We want to find the biaxial strain in the (10-10) plane at which CdPbSeS (R3m) has a minimum direct gap of 0.882 eV, give or take 0.005 eV. To do so, we run calculations with PBEsol in VASP 6.6.1. Only the following settings can be computed: -2, -1, 0, +1 and +2 %.

A first calculation at 0 % yields 0.836 eV.
Since the result lies below the target and one run says nothing about the trend, a second run follows at −1 %. The result is 0.811 eV.
A straight line through the last two runs reaches the target at about +1.8 %. The nearest available setting is +2 %, which gives 0.884 eV.
The value now falls within the accepted range around the target, so the search is complete after three runs.